We sought the share of Si replaced by Sn at which the effective electron mass of Si3Ge3N8 (C2) reaches 0.370 mₑ, within 0.010 mₑ, using PBEsol calculations in GPAW. Within this study, runs can be made at 0, 33.3, 66.7 and 100 % and at no other setting.

At 100 %, the initial calculation yields 0.124 mₑ.

33.3 % was tried next, because the first run, made at the end of the range of settings, gave a value that was too low and left candidates on one side only. It gave 0.271 mₑ.

Because the previous step did not go far enough, the next run was at 0 %. It gives 0.364 mₑ.

The result agrees with the target of 0.370 mₑ within the tolerance, so the search stopped here.